# Screening crystals that contain gallium for a target effective hole mass

Question: which of 11 crystals that contain gallium has an effective hole mass of 0.31 mₑ, within 0.02 mₑ? The effective hole mass is calculated for one candidate at a time with TASK in VASP. All geometries come from an earlier relaxation with PBEsol.

For each candidate, the minimum direct gap is already known from earlier calculations:

| candidate | structure | minimum direct gap (eV) |
|---|---|---|
| GaAgHg2Te4 | I-4 | 0.38 |
| GaAuS2 | I-42d | 0.91 |
| GaInCdTe4 | I-4 | 1.97 |
| CaGaInTe4 | I-4 | 1.62 |
| MgGaInTe4 | I-4 | 2.21 |
| AgGaS2 | I-42d | 2.30 |
| GaCuS2 | I-42d | 1.93 |
| GaCuHg2Te4 | I-4 | 0.37 |
| LiGaHg2Te4 | I-4 | 1.35 |
| GaInHgTe4 | I-4 | 1.50 |
| NaGaS2 | I-42d | 4.62 |

Within crystals that contain gallium, the minimum direct gap and the effective hole mass have tended to rise together: those with a larger minimum direct gap mostly have a larger effective hole mass. This informs the choice.

A first calculation for GaAgHg2Te4 returns 0.09 mₑ. With the result too low, the search moves to LiGaHg2Te4, whose minimum direct gap is 1.35 eV, a larger value. It yields 0.29 mₑ. This is the crystal the search was looking for, so it ends here.